Among 13 crystals of space group R-3m that contain sulfur, one with a mean nearest-neighbour distance of 2.676 Å is sought. The tolerance is 0.030 Å. Candidates are calculated one after another with MACE-MPA-0 in MACE. The candidates and their known mean atomic mass are listed below.

```
candidate   mean atomic mass (u)
CdSnS2                      73.8
Cd5Se2S3                    81.6
Mg5TeS4                     37.7
ZnSn3S4                     68.7
Pb5Se2S3                   129.0
Sn7Se5S2                    92.1
Co3PtGeS2                   72.7
CsLuS2                      93.0
CrCuS2                      44.9
ScAgS2                      54.2
Li2Pd3Se8S                  71.2
BaMgS2                      56.4
ZnPb6S7                    109.5
```

Within crystals of space group R-3m that contain sulfur, the mean nearest-neighbour distance is mostly larger where the mean atomic mass is higher. This rule from earlier results directs the search. ZnSn3S4 is calculated first. It gives 2.806 Å. Too high a value calls for a lower mean atomic mass. The next candidate is ScAgS2, at 54.2 u. The result is 2.655 Å. The tolerance is met. The search ends after two runs.